The question is at what biaxial strain in the (110) plane the mean nearest-neighbour distance of LiCl (rock salt) equals 2.582 Å, give or take 0.001 Å. Each run is a PBE calculation in CP2K. Only a fixed set of settings can be run here: 0, +0.8, +1.6 and +2.4 %.

We start at +0.8 % and get 2.577 Å. The value so far is too low. Since stretching a crystal usually moves its atoms apart, the next setting to try is +2.4 %. It gives 2.588 Å. The linear estimate from the last two runs is about +1.53 %. The closest available setting is +1.6 %, and it gives 2.582 Å. Good enough. The search is finished.

For reference, the full set of runs in the order they were done:

| strain (%) | mean nearest-neighbour distance (Å) |
|---|---|
| 0.8 | 2.577 |
| 2.4 | 2.588 |
| 1.6 | 2.582 |